This section identifies a crystal among 9 crystals of space group Cm whose estimated Vickers hardness equals 5.72 GPa within 0.20 GPa. Each candidate is calculated in turn with PET-OMAD-S in UPET 0.3.1.

We list the volume per atom of all candidates, taken from earlier calculations, in the table below.

```
candidate     volume per atom (Å³)
Al5As3P2                     21.86
Al5SbAs3P                    23.46
Al3In3AsP5                   23.16
Si7Ge2C                      18.03
Al2GaAs2P                    21.96
GaInN2                       13.34
AlGaIn2Sb3As                 30.02
AlGaIn4N6                    13.88
AlIn5As2N4                   18.24
```

The choice of candidates follows a trend seen in earlier results for crystals of space group Cm. In these, a larger volume per atom usually comes with a lower estimated Vickers hardness.

The search begins with Al3In3AsP5, which yields 5.08 GPa.

The value falls short of the target. We therefore choose Al5As3P2, whose volume per atom is smaller at 21.86 Å³, and obtain 5.73 GPa.

This makes it the crystal sought, and the search stops here.